This search determines the pressure that gives La2AlRuO6 (P4/mmm) a lattice parameter c of 7.663 Å within 0.004 Å. Each run is a PBEsol calculation in VASP 6.6.1. No runs can be made at settings other than 0, 2.5, 5 and 7.5 GPa.

Starting at 0 GPa, the result is 7.693 Å. The last result is too high. Given that pressure usually shortens the lattice parameters, the search moves to 2.5 GPa. This setting yields 7.662 Å. With this result the target of 7.663 Å is met within the tolerance, after two runs in total. An interpolation between the runs puts the exact value of 7.663 Å at about 2.42 GPa.